**Solution: choosing the thickness of a film with (100) faces that gives TiO2 (rutile) its wanted ionisation energy**

Using PBE in CP2K, runs at several settings of thickness of a film with (100) faces are made until the ionisation energy of TiO2 (rutile) lies within 0.01 eV of 7.74 eV. At settings other than 7, 9.3, 11.6 and 13.9 Å, no runs are possible.

A first calculation at 11.6 Å yields 7.60 eV.

Too low so far. A second run at 13.9 Å, needed to see the direction, gives 7.55 eV.

The value moved away from the target. Going the other way, to 9.3 Å, gives 7.67 eV.

The value moved toward the target without reaching it. Going further, to 7 Å, gives 7.74 eV.

That result is close enough to the target of 7.74 eV, and the search stops after four runs.